**Matching a target formation energy within a set of crystals of space group P3m1**

We search 16 crystals of space group P3m1 for a crystal with a formation energy of -0.61 eV/atom, accepting deviations up to 0.10 eV/atom. Each candidate is calculated separately with AM05 in SIESTA. The table below gives the known mean atomic mass of all candidates.

| candidate | mean atomic mass (u) |
|---|---|
| Ni2AgRh | 82 |
| ZnBeO2 | 27 |
| NbMoSiC | 57 |
| YScGaN3 | 41 |
| TiMoN2 | 43 |
| ZnCdSe2 | 84 |
| TiNbCN | 42 |
| TiCoNiSi6 | 37 |
| GaInAg9Bi | 114 |
| ZrSi3O8 | 25 |
| ZnHg2Te3 | 142 |
| MgBeO2 | 16 |
| CdCu3O4 | 46 |
| TiSi3O8 | 22 |
| Hg2TeS | 140 |
| MgZnO2 | 30 |

Among crystals of space group P3m1, a higher mean atomic mass has in earlier results mostly gone together with a higher formation energy. The search uses this to decide which candidate to try.

The first candidate is ZnHg2Te3, for which the formation energy comes out as -0.19 eV/atom. To bring the value down toward the target, a crystal with a lower mean atomic mass is chosen next: Hg2TeS, at 140 u, which gives -0.17 eV/atom. Against the expectation, the value for Hg2TeS lies further from the target, which shows that the mean atomic mass does not determine the outcome by itself. We proceed with the search. To bring the value down toward the target, a crystal with a lower mean atomic mass is chosen next: GaInAg9Bi, at 114 u, which gives 0.02 eV/atom. For GaInAg9Bi the result departs from the target instead of approaching it, so the mean atomic mass cannot be all that matters. The search goes on from here. Because the last result is too high, we move to ZnCdSe2, whose mean atomic mass of 84 u is lower. The calculation yields -0.55 eV/atom. Since the value falls inside the tolerance, the search ends here with this crystal as the one sought.